Using PET-OMat-S in UPET 0.3.1, we look for the strain along [100] under uniaxial stress at which Al2GaN3 (I4/mmm) reaches a density of 5.158 g/cm³, allowing 0.006 g/cm³ either way. Only a fixed set of settings is available for runs, namely 0, +1, +2 and +3 %.

The first result, at 0 %, is 5.176 g/cm³. We know that stretching a crystal usually lowers its density. With the current value too high, that points toward +1 %, which comes out at 5.147 g/cm³. The search ends without a match. The target of 5.158 g/cm³ lies between the results for 0 % and +1 %, which are neighbouring settings, but neither result is within the tolerance. The closest is +1 % with 5.147 g/cm³. A straight line between the two results would reach the target at about +0.6 %.